**Worked example: tuning the phonon-limited hole mobility at 300 K along the stress of Al2InBN4 (P-42m) through the strain along [001] under uniaxial stress**

Suppose we need Al2InBN4 (P-42m) with a phonon-limited hole mobility at 300 K along the stress of 300.32 cm²/(V s), within 3.00 cm²/(V s). Which strain along [001] under uniaxial stress achieves this? Calculations with PBEsol in Quantum ESPRESSO 7.5 will tell. For the mobility, the bands were fitted to HSE06 in VASP, and the electron–phonon couplings come from a GGA in Quantum ESPRESSO. Calculations are available only at the following settings: -2, -1, 0, +1 and +2 %.

At 0 %, the first result is 348.59 cm²/(V s). This is too high. With one point we cannot tell which way to go, so a second run is made at −1 %. It gives 357.67 cm²/(V s). That step went the wrong way, so the next run is at +1 %, on the other side. It gives 321.87 cm²/(V s). Fitting a straight line to the last two results puts the target at roughly +2.2 %. Running at +2 %, the nearest setting, gives 298.43 cm²/(V s). This is within the tolerance, so the search ends.